Identification among films with (100) faces of a crystal with a given surface energy

Which of 13 films with (100) faces has a surface energy of 1.7 J/m², to within 0.1 J/m²? Candidates are calculated one after another with r2SCAN in GPAW.

Earlier calculations provide the mean nearest-neighbour distance for every candidate, as given in the following table.

| candidate | crystal structure | film | mean nearest-neighbour distance (Å) |
|---|---|---|---|
| CoP(100) | Pnma | 7.5 Å | 2.184 |
| Cd2TeSe(100) | Pmn2_1 | 4.4 Å | 2.626 |
| CaPd2Ge2(100) | I4/mmm | 6.4 Å | 2.582 |
| InCl(100) | Cmcm | 4.3 Å | 2.821 |
| GaSb(100) | I-4m2 | 8.2 Å | 2.796 |
| NaAlGe(100) | P4/nmm | 6.2 Å | 2.735 |
| Tl2CdGeTe4(100) | I-42m | 8.3 Å | 2.838 |
| YRh2Si2(100) | I4/mmm | 6.0 Å | 2.494 |
| HfSiSe(100) | P4/nmm | 3.6 Å | 2.536 |
| NaAlSi(100) | P4/nmm | 10.3 Å | 2.709 |
| AlIn2As3(100) | I-4m2 | 10.5 Å | 2.540 |
| TaAs(100) | I4_1md | 3.5 Å | 2.519 |
| Ti2SiGe(100) | Pmn2_1 | 5.5 Å | 2.491 |

For films with (100) faces, previous results show a tendency for the surface energy to be lower where the mean nearest-neighbour distance is larger. This is used to guide the search.

YRh2Si2(100) is taken as the starting candidate, and its surface energy is found to be 2.0 J/m². With the value too high, CaPd2Ge2(100) is chosen next for its larger mean nearest-neighbour distance of 2.582 Å. The calculation returns 1.1 J/m². The straight line defined by the last two results meets the target at a mean nearest-neighbour distance of approximately 2.523 Å. The next calculation is therefore for TaAs(100), whose mean nearest-neighbour distance of 2.519 Å is the closest available, and it gives 1.7 J/m². The deviation from the target is within the tolerance, which identifies this crystal as the one sought.